Search among crystals that contain niobium for a specified formation energy

Among 11 crystals that contain niobium, one is sought whose formation energy equals −3.2150 eV/atom to within 0.1000 eV/atom. Calculations with PBE in GPAW 26.7.0 are made for a single candidate at a time.

The candidates, with their previously known mean atomic masses, are these:

```
candidate,mean atomic mass (u)
NbAg3 (Cu3Au type),104.13
TaNb5C5 (Cm),64.14
YNbO4 (C2/c),40.97
NbMn (Cmmm),73.92
NbVSi (P3m1),57.31
Nb4Pd3P8 (P-4m2),62.58
TiNb5 (P2/m),85.40
Sr2ScNbO6 (I4/m),40.91
TaNbSe3 (P2_1/m),102.15
TiNb2CN2 (P-3m1),45.62
K2NbBr3Cl3 (R3m),57.46
```

The choice is guided by earlier results for crystals that contain niobium, in which a higher mean atomic mass usually accompanies a higher formation energy. A first calculation, for K2NbBr3Cl3, returns −1.5101 eV/atom. This is too high, so a crystal with a lower mean atomic mass comes next: Sr2ScNbO6, whose mean atomic mass is 40.91 u. It gives −3.1317 eV/atom. That matches the target of −3.2150 eV/atom to within tolerance, so this crystal is the one sought, found after two runs.